The question was at which pressure the volume per atom of Al6CuPt2 (P-3m1) reached 16.10 Å³, within 0.04 Å³. We answered it with PBEsol calculations in Quantum ESPRESSO. Runs were possible only at 0, 2, 4 and 6 GPa.

A first run at 0 GPa came out at 16.60 Å³. Pressure lowers the volume per atom. The value so far was too high, so this fixed the side to search. We ran 4 GPa and obtained 16.11 Å³. With 16.11 Å³ at 4 GPa, the target was met. In total we made two runs.